Which strain along [100] under uniaxial stress gives Bi2Sb2Te5S (C2/m) a volume per atom of 31.206 Å³, within 0.010 Å³, is the question here, and calculations with PBE+D3(BJ) in VASP settle it. Runs are available at -0.8, 0, +0.8 and +1.6 % and at no other settings.

A first run at 0 % returns 31.295 Å³. The value so far is too high. Since stretching a crystal usually gives it more volume, the search moves to -0.8 %, which gives 31.208 Å³. The value now falls within the tolerance, which ends the search after two runs.